Target for this series: a density of 4.3 g/cm³ for Cs2SiF6 (Fm-3m), within 0.1 g/cm³, by adjusting the pressure. Calculations are done with PBEsol in Quantum ESPRESSO 7.5. Only the settings 0, 2.5, 5 and 10 GPa were available for the calculations.

Starting at 0 GPa, the calculation yielded 3.9 g/cm³.

It is known that pressure raises the density. As the present value is too low, the search moved to 5 GPa, which gave 4.6 g/cm³.

The last two results, joined by a straight line, indicate roughly 2.9 GPa. At 2.5 GPa, the closest setting, the result was 4.3 g/cm³.

The target is thus met within the tolerance, and the search concludes.